Among 9 crystals that contain carbon, a crystal with a Debye temperature of 1151.1 K, to within 20.0 K, was sought. Candidates were calculated one after another with PBEsol, using the unnamed code.

For all candidates, the mean atomic mass was available beforehand. The values are listed below.

| candidate | mean atomic mass (u) |
|---|---|
| SiC (zinc blende) | 20.0 |
| WGeC2 (P-4m2) | 70.1 |
| HfTiCO (P4/mmm) | 63.6 |
| TaC (rock salt) | 96.5 |
| SiC3N4 (Pm) | 15.0 |
| HfTi2CN2 (P-3m1) | 52.4 |
| Ta2Nb2CN3 (P3m1) | 75.2 |
| ZrHf2CN2 (Imm2) | 81.4 |
| TiV3Al2C2 (P3m1) | 34.8 |

Earlier work on crystals that contain carbon had shown a general tendency for a higher mean atomic mass to accompany a lower Debye temperature, and the search followed this tendency.

1. Ta2Nb2CN3 was calculated first, and its Debye temperature was found to be 637.4 K.
2. The value lay below the target, so the search moved to a lower mean atomic mass. For SiC, with 20.0 u, the calculation gave 1145.6 K.

The value agreed with the target of 1151.1 K, so this crystal was taken as the one sought.